At which shear strain ε_xy does the band gap of BP (zinc blende) reach 1.04 eV, within 0.02 eV? Calculations with LDA in the unnamed plane-wave code answer this. Runs are possible at 0, +0.29, +0.57, +0.86, +1.14, +1.43, +1.71 and +2 % and at no other setting.

Starting at 0 %, we obtain 1.14 eV. Next comes +0.29 %, which gives 1.12 eV. It is chosen because the first run, made at the extreme setting, gave a value that was too high, so only settings on the opposite side are left to try. The linear estimate from the last two runs is about +1.45 %. The closest setting we can use is +1.43 %, and there the result is 0.90 eV.

A linear estimate based on the last two runs gives about +0.70 %. Running at the nearest setting, +0.57 %, yields 1.09 eV. A straight line through the last two runs reaches the target at about +0.80 %. The nearest available setting is +0.86 %, which gives 1.03 eV. No more runs are needed, since this result is within the tolerance of the target.